## Search among crystals of four elements for a target mean nearest-neighbour distance

Which of 13 crystals of four elements has a mean nearest-neighbour distance of 2.221 Å, within 0.030 Å? The mean nearest-neighbour distance is calculated with PBE in the unnamed plane-wave code, one candidate at a time. Each candidate with its known mean atomic mass:

| candidate | mean atomic mass (u) |
|---|---|
| In2Au6PdBi (P3m1) | 173 |
| FeAgSnSb (Pmn2_1) | 101 |
| KLaCr2O6 (P4/mmm) | 38 |
| ZnCdHgTe3 (Imm2) | 127 |
| AlGaAsP (R3m) | 51 |
| MgZnSi2N4 (P2_1) | 25 |
| NbSn2BiO6 (P4/mmm) | 64 |
| YScAl2O6 (P-3m1) | 28 |
| Sc2AlGa3N6 (Cm) | 34 |
| YGa9In2N12 (P1) | 46 |
| CaLaFe2O6 (Fm-3m) | 39 |
| BaTi2PbO6 (Imm2) | 54 |
| HfNb2VC4 (R3m) | 58 |

Within crystals of four elements, earlier data link a higher mean atomic mass with a larger mean nearest-neighbour distance in most cases. This guides the choice, and the rule is not applied beyond crystals of four elements.

1. First candidate: KLaCr2O6, giving 2.060 Å.
2. Below target, so a higher mean atomic mass is needed. HfNb2VC4, at 58 u, gives 2.207 Å.

The search stops here, since this crystal meets the target. Total: two runs.